**Biaxial strain in the (10-10) plane and the volume per atom of Nb3Co3SiGe2 (P-62m)**

Target: a volume per atom of 13.67 Å³ ± 0.02 Å³ for Nb3Co3SiGe2 (P-62m). Setting varied: biaxial strain in the (10-10) plane. Method: PET-OMat-S in UPET 0.3.1. Runs are available only at -3, -2, -1 and 0 %.

Run 1 at −2 %: 13.82 Å³. The last result is too high. Given that stretching a crystal usually gives it more volume, the search continues with −3 %. The result there is 13.68 Å³. The search is complete after two runs, since this value is within the tolerance.